Among 14 crystals that contain fluorine, one with an effective hole mass of 1.18 mₑ, within 0.07 mₑ, is sought. Calculations with PBE+D3(BJ) in GPAW are run one candidate at a time.

Earlier calculations give the minimum direct gap of each candidate. The table lists these values.

| candidate | minimum direct gap (eV) |
|---|---|
| CaCdF4 (P4/nmm) | 2.85 |
| SbAsF6 (Pm) | 5.06 |
| MoGeAs2F4 (Amm2) | 0.89 |
| LuAgH2F2 (R3m) | 2.71 |
| Ca2SnPbF8 (P4mm) | 3.34 |
| HfI2F2 (Cmmm) | 1.61 |
| SnPF (P3m1) | 0.90 |
| MgF2 (rutile) | 7.03 |
| Ba2SnPbF8 (P4mm) | 3.44 |
| Sr2SnPbF8 (P4mm) | 3.42 |
| BaLiTeF (P4/nmm) | 2.62 |
| Rb2HgF4 (I4/mmm) | 3.50 |
| SrCa2SnF8 (P4mm) | 3.85 |
| BiTeF (P6_3mc) | 1.42 |

We choose candidates using a trend in earlier results for crystals that contain fluorine. In these, the effective hole mass is mostly larger when the minimum direct gap is larger.

The first candidate is MgF2. Its effective hole mass comes out at 2.82 mₑ. Too high. A crystal with a smaller minimum direct gap is next. SrCa2SnF8 has 3.85 eV and gives 1.69 mₑ. A straight line through the last two results puts the target at a minimum direct gap of about 2.41 eV. Of the candidates left, BaLiTeF comes nearest, with 2.62 eV. It gives 0.66 mₑ. A linear estimate from the last two results gives a minimum direct gap of about 3.24 eV. The closest remaining candidate is Ca2SnPbF8, at 3.34 eV. It gives 2.23 mₑ. By a linear estimate, the target needs a minimum direct gap of about 2.86 eV. Among the remaining crystals, CaCdF4 is closest at 2.85 eV. Its result is 1.22 mₑ. The value fits the target within the tolerance. The search ends after five runs.